The target was a minimum direct gap of 1.986 eV for MgGa2Se2S2 (C2), with a tolerance of 0.005 eV, and the setting to find was the biaxial strain in the (001) plane. All runs used PBE in CP2K 2026.2. I was limited to runs at 0, +0.75, +1.5 and +2.25 %, so no intermediate settings were tried.

The first run, at 0 %, gave 2.009 eV. The result from the first run, made at an end setting, was too high. Because no setting existed past that end, the search could only continue in one direction, and +0.75 % gave 1.989 eV. The result was within the tolerance, which ended the search after two runs.